Tuning the volume per atom of AlGaIn2O6 (R3) by strain along [0001] under uniaxial stress

Target: a volume per atom of 10.65 Å³ for AlGaIn2O6 (R3), within 0.01 Å³. The setting varied is strain along [0001] under uniaxial stress, and the volume per atom is calculated with PBEsol using VASP. Only the following settings can be checked: -1, 0, +1 and +2 %.

The first run, at -1 %, gives 10.58 Å³.

Current result: too low. It is known that stretching a crystal usually gives it more volume. That points to 0 %, which gives 10.65 Å³. Result within tolerance: 0 %, giving 10.65 Å³. Runs made: two runs.